Among 10 crystals that contain rhenium, we search for one with a density of states near the Fermi level of 0.559 states/eV per atom within 0.020 states/eV per atom. Candidates are computed one by one using PBE in FLEUR. Prior to these calculations, the geometries were relaxed using r2SCAN. The mean atomic mass of each candidate is already known and listed below.

| candidate | structure | mean atomic mass (u) |
|---|---|---|
| AgRe | CsCl type | 147.0 |
| TaNbRe2 | C2/m | 161.6 |
| IrRe3 | I4/mmm | 187.7 |
| Al2Re | P6_3/mmc | 80.1 |
| ReB2 | P6_3/mmc | 69.3 |
| ReC2 | P6_3/mmc | 70.1 |
| NbRe2Mo | C2/m | 140.3 |
| ZrNbRe2 | C2/m | 139.1 |
| GaRe3 | Pm-3n | 157.1 |
| Ga2Re | P6_3/mmc | 108.6 |

For crystals that contain rhenium, earlier results show that a higher mean atomic mass mostly goes with a higher density of states near the Fermi level. This trend guides the choice of the next candidate. For IrRe3, the first candidate, the calculated density of states near the Fermi level is 0.748 states/eV per atom. A lower mean atomic mass is needed, and GaRe3 (157.1 u) is calculated next, returning 0.765 states/eV per atom. With GaRe3, the rule of thumb based on mean atomic mass fails, and the result moves away from the target. The search continues. Since the value is too high, Ga2Re is tried next, having a lower mean atomic mass of 108.6 u. It yields 0.368 states/eV per atom. A straight line through the last two results puts the target at a mean atomic mass of about 131.9 u. Closest among those left is ZrNbRe2 (139.1 u), which gives 0.565 states/eV per atom. After four runs, ZrNbRe2 is found to give 0.565 states/eV per atom, which meets the target.